## Screening crystals of three elements for a given minimum direct gap

Search over 11 crystals of three elements for a minimum direct gap of 2.966 eV, within 0.100 eV. Method: LDA. Program: Quantum ESPRESSO. One candidate per run. Relaxation of the structures was done earlier, with PBEsol.

The table lists the mean atomic mass of all candidates, known beforehand.

```
candidate             mean atomic mass (u)
BaP2C (R-3m)                         52.82
Al4N3F3 (C2)                         20.69
Sr2PdO3 (Immm)                       54.94
Zr2GeO6 (C222)                       39.01
MgZnO2 (R3m)                         30.42
SrZrO3 (Imma)                        45.37
Ga2InP3 (P3m1)                       57.86
LiZnN (half-Heusler)                 28.78
AlIn3N4 (P-43m)                      53.43
GaCuO2 (P6_3/mmc)                    41.32
ScAl3N4 (P3m1)                       22.74
```

For crystals of three elements, earlier results indicate that the minimum direct gap is mostly smaller where the mean atomic mass is higher. The search uses this to decide which candidate to try. Starting with AlIn3N4 gives a minimum direct gap of 0.593 eV. This is too low. The next candidate is MgZnO2, whose mean atomic mass is lower, at 30.42 u. It gives 1.654 eV. The result is below the target. Al4N3F3 has a lower mean atomic mass (20.69 u) and is tried next. It gives 3.144 eV. A linear estimate from the last two results gives a mean atomic mass of about 21.85 u. The nearest candidate left is ScAl3N4 (22.74 u). Result: 2.947 eV. That matches 2.966 eV. Search done after four runs.